The task is to find the biaxial strain in the (001) plane at which TaSF2 (P4/mmm) has a volume per atom of 19.7 Å³, give or take 0.1 Å³. We use PET-MAD-S 1.6 in UPET and try one setting after another. Only -1, 0, +1 and +2 % are available as settings for the runs, and any answer must be chosen from among them.

At 0 %, the starting point of the search, the result is 19.3 Å³. Because the current value is too low, we need to push it the other way. Here a basic physical fact helps: stretching a crystal usually gives it more volume. Following it, we choose +2 % and obtain 20.0 Å³.

Using a straight line through the last two points, we estimate that the target lies at about +1.1 %. The run at +1 %, the nearest available setting, yields 19.7 Å³. The run at +1 % gives 19.7 Å³, which meets the target, and the search ends here after three runs.